Finding the share of As replaced by P at which Al3AgAs2Te2 (P-4m2) reaches a given lattice parameter a

We searched for the share of As replaced by P that brings the lattice parameter a of Al3AgAs2Te2 (P-4m2) to 4.110 Å within 0.004 Å, using PBEsol in the unnamed plane-wave code. Runs are available only at 0, 25, 50, 75 and 100 %.

Starting at 100 %, we obtain 4.045 Å. Since the first run was already at an end of the range and came out too low, all remaining settings lie on one side. 75 % is next and gives 4.066 Å. A straight line through the last two runs reaches the target near 23 %. The nearest available setting, 25 %, gives 4.111 Å. That matches 4.110 Å within tolerance, so the search stops here, after three runs.